We searched for the pressure that brought the density of Ga2In2SbAs2P (C2) to 5.616 g/cm³, within 0.020 g/cm³, using PBE calculations performed with VASP 6.6.1. The grid of settings comprised 0, 2, 4 and 6 GPa only.

The first run, at 0 GPa, gave 5.124 g/cm³. The value obtained so far was too low. Since pressure raises the density, the next run used 4 GPa, which gave 5.473 g/cm³. From the last two points, a linear estimate put the target at roughly 5.6 GPa. The closest setting, 6 GPa, was used next and gave 5.620 g/cm³. This agreed with the target of 5.616 g/cm³ within the tolerance, and no more runs were needed after three runs.